We look for a crystal with a maximum zone-centre phonon frequency without LO shift of 320.2 cm⁻¹, give or take 20.0 cm⁻¹, among 15 crystals of space group P3m1. The maximum zone-centre phonon frequency without LO shift is computed for one candidate after another, with SevenNet-l3i5 in SevenNet 0.13.0.

For each candidate, the bulk modulus from earlier calculations is as follows.

```json
[
  {"candidate": "SiGe2Sn3", "bulk modulus (GPa)": 55.1},
  {"candidate": "Hf3W3Si2C4", "bulk modulus (GPa)": 216.5},
  {"candidate": "NbCrC", "bulk modulus (GPa)": 211.2},
  {"candidate": "Cd4TeSeS2", "bulk modulus (GPa)": 45.2},
  {"candidate": "TiV4CN4", "bulk modulus (GPa)": 327.8},
  {"candidate": "NbGeC2", "bulk modulus (GPa)": 177.4},
  {"candidate": "ZrHfCrN3", "bulk modulus (GPa)": 193.4},
  {"candidate": "Hg3SeS2", "bulk modulus (GPa)": 46.5},
  {"candidate": "ZrHfAlN3", "bulk modulus (GPa)": 262.9},
  {"candidate": "ZrHfVN3", "bulk modulus (GPa)": 225.8},
  {"candidate": "Zn4Te3Se", "bulk modulus (GPa)": 46.3},
  {"candidate": "Zn5CuO6", "bulk modulus (GPa)": 126.4},
  {"candidate": "Al6CoCu2Ag", "bulk modulus (GPa)": 106.0},
  {"candidate": "HfTi4CrN6", "bulk modulus (GPa)": 224.7},
  {"candidate": "AlCoCuIr", "bulk modulus (GPa)": 188.6}
]
```

Earlier results for crystals of space group P3m1 show that those with a higher bulk modulus mostly have a higher maximum zone-centre phonon frequency without LO shift, which helps choose where to look next.

We start with ZrHfVN3, which gives a maximum zone-centre phonon frequency without LO shift of 562.3 cm⁻¹. Being too high, this points towards a lower bulk modulus. The candidate Al6CoCu2Ag, with a bulk modulus of 106.0 GPa, gives 344.9 cm⁻¹. The result is too high, so the next bulk modulus should be lower. SiGe2Sn3 has 55.1 GPa. It gives 309.5 cm⁻¹. This is the crystal we were looking for, so the search stops here.